This entry searches 8 films with (11-20) faces that contain phosphorus for one whose electron affinity is 3.667 eV to within 0.030 eV. Candidates are calculated one after another with r2SCAN+D3(BJ), using VASP. The geometries are taken from an earlier relaxation carried out with PBE.

Earlier calculations give the band gap of each candidate, as listed in the table below.

```
candidate         crystal structure    film  band gap (eV)
AlIn2AsP2(11-20)               P3m1  10.4 Å            1.4
In2PN(11-20)                   P3m1   7.8 Å            0.8
Al4SbAsP2(11-20)                R3m   6.1 Å            0.3
Al2Ga3P5(11-20)                 R3m   3.9 Å            2.3
Al3As2P(11-20)                 P3m1   8.0 Å            1.5
AlInSbP(11-20)                 P3m1   6.4 Å            0.5
Al2AsP(11-20)                  P3m1   7.9 Å            2.1
In2AsP(11-20)                   R3m   8.6 Å            1.3
```

Earlier results for films with (11-20) faces that contain phosphorus point to a tendency for the electron affinity to be smaller when the band gap is larger, and the search makes use of this.

Starting with Al3As2P(11-20), the calculation gives 4.223 eV.

That is too high, so a crystal with a larger band gap is chosen next: Al2Ga3P5(11-20), whose band gap is 2.3 eV. It gives 3.682 eV.

The result lies within the allowed deviation from the target, and this crystal ends the search.